Among 14 films with (100) faces that contain oxygen, I searched for one whose ionisation energy equals 6.166 eV to within 0.200 eV, using PBE calculations in VASP, one candidate at a time. The table below gives the band gap of every candidate, taken from earlier calculations.

\begin{tabular}{lrrr}
\hline
candidate & crystal structure & film & band gap (eV) \\
\hline
ScTaO4(100) & Cmmm & 13.4 Å & 0.970 \\
RbAlO2(100) & Pna2\_1 & 8.5 Å & 2.290 \\
BeO(100) & P4\_2/mnm & 4.6 Å & 5.368 \\
HfO2(100) & P4\_2/nmc & 14.4 Å & 3.859 \\
SiO2(100) & rutile & 16.9 Å & 4.547 \\
HfTiO4(100) & P-42\_1m & 9.5 Å & 2.941 \\
KLaPdO3(100) & C2/m & 6.5 Å & 0.353 \\
MgNb2O6(100) & P-42\_1m & 7.1 Å & 2.905 \\
ScAlGa2O6(100) & – & 12 Å, Sc at the surface & 3.302 \\
NbAlO4(100) & C2/m & 5.8 Å & 3.579 \\
LaAl2BiO6(100) & I-42m & 10.7 Å & 2.597 \\
LaZnSbO(100) & P4/nmm & 8.5 Å & 0.510 \\
MgTa2O6(100) & P4\_2/mnm & 7.2 Å & 3.120 \\
Sr2NiWO6(100) & I4/m & 5.6 Å & 0.637 \\
\hline
\end{tabular}

To choose among the candidates, I relied on earlier results for films with (100) faces that contain oxygen: in these, the ionisation energy is mostly higher where the band gap is larger. For the first candidate, NbAlO4(100), the calculation gives 7.500 eV. Since the result exceeds the target, the next candidate has a smaller band gap. I took LaAl2BiO6(100) (2.597 eV) and obtained 6.080 eV. That is within the tolerance of the target, and I stopped the search at this crystal.